A target elastic constant C33 among crystals of space group R-3m

The aim is to find, among 13 crystals of space group R-3m, one with an elastic constant C33 of 260.5 GPa, within 10.0 GPa. Candidates are calculated one by one with MACE-MPA-0+D3(BJ) in MACE.

Below is the volume per atom for each candidate, as found in earlier calculations.

```
candidate,volume per atom (Å³)
MnBi2Te2Se2,27.9
Y2Te2S,29.4
Sc4AlN5,10.6
Bi2S3,25.8
LiCoO2,8.3
LiInS2,18.1
Ta2W2O11,16.4
Si4BiSb3O14,10.7
MgAl2Se2S2,22.2
NaCoO2,9.6
Zn2GaIn3O8,12.4
GaCuS2,18.8
MgHgO2,13.5
```

Among crystals of space group R-3m, a larger volume per atom has mostly gone with a lower elastic constant C33 in earlier results. The choice follows this trend.

1. The search starts with MgAl2Se2S2, which gives 99.0 GPa.
2. The result falls short of the target, so a crystal with a smaller volume per atom follows. Ta2W2O11, with 16.4 Å³, gives 32.5 GPa.
3. Contrary to the guide, Ta2W2O11 moves the result away from the target. Other factors besides the volume per atom matter here. The search continues. Since the value is too low, NaCoO2 is tried next for its smaller volume per atom of 9.6 Å³. It gives 148.2 GPa.
4. That is too low, so the next candidate has a smaller volume per atom: LiCoO2, at 8.3 Å³. It gives 267.3 GPa.

This is the crystal that was looked for, so the search ends.